Here the goal is a band gap of 2.03 eV for BeTe (wurtzite), to within 0.01 eV, by adjusting the biaxial strain in the (0001) plane. I did the calculations with PBEsol in the unnamed plane-wave code. For this I'm restricted to runs at -2.25, -1.5, -0.75 and 0 %.

At -2.25 % the first calculation gives 1.81 eV. A run at one limit of the range gave a value that is too low. The search can only move inward from there. Next comes -1.5 %, with a result of 1.93 eV. The straight line through the last two results hits the target around -0.88 %. The closest setting is -0.75 %, and that gives 2.04 eV. This is close enough to 2.03 eV, so no further runs were needed.